For 10 crystals of four elements I look for a minimum optical phonon frequency of 37 cm⁻¹, allowing 4 cm⁻¹. The minimum optical phonon frequency is calculated in UPET 0.3.1 with PET-OMAD-S, one candidate after another.

From earlier calculations, the candidates have the bulk moduli shown here.

```
candidate,structure,bulk modulus (GPa)
Zn2CdHgTe4,P3m1,43.8
Li4Au2SnPb,R3m,57.6
ZrSi5Ge5C,Cm,86.3
Zr3Hf3RuN7,I4mm,250.7
ZrTiTaSi6,P2,145.1
Si2GeSnC2,I-4m2,125.1
SrZnSbF,P4/nmm,48.1
ZrHfTi2N4,Cmmm,264.7
Al2InAsN2,I-4m2,117.5
TaVCN,P31m,291.0
```

The choice is guided by a trend seen earlier for crystals of four elements. Where the bulk modulus is higher, the minimum optical phonon frequency is mostly higher as well.

A first calculation, for ZrHfTi2N4, gives a minimum optical phonon frequency of 116 cm⁻¹. Since the result lies above the target, I choose a candidate with a lower bulk modulus. It is Al2InAsN2 (117.5 GPa), and the result is 117 cm⁻¹. With Al2InAsN2 the value moved the wrong way, which shows that bulk modulus is not the only factor. I carry on. To bring the value down I take Zn2CdHgTe4, whose bulk modulus of 43.8 GPa is lower. It yields 21 cm⁻¹. The linear estimate through the last two points is a bulk modulus of 56.1 GPa. The nearest candidate still open is Li4Au2SnPb, with 57.6 GPa. The result is 35 cm⁻¹. The search is complete after four runs, since this is the crystal sought.